## Biaxial strain in the (001) plane needed for the target band gap of MgZnAl4O8 (Cm)

Using PBE in VASP, we search for the biaxial strain in the (001) plane at which the band gap of MgZnAl4O8 (Cm) equals 3.297 eV within 0.007 eV. Only the settings -1.5, -0.75, 0, +0.75 and +1.5 % are available for runs.

The first run, at +1.5 %, gives 3.184 eV.

Since the first run, at an extreme setting, came out too low, settings on only one side are left. Next: +0.75 %, giving 3.228 eV.

A linear estimate from the last two runs puts the target near -0.43 %. We run at -0.75 %, the closest available setting, and get 3.296 eV.

The result meets the target of 3.297 eV within tolerance, and the search is complete.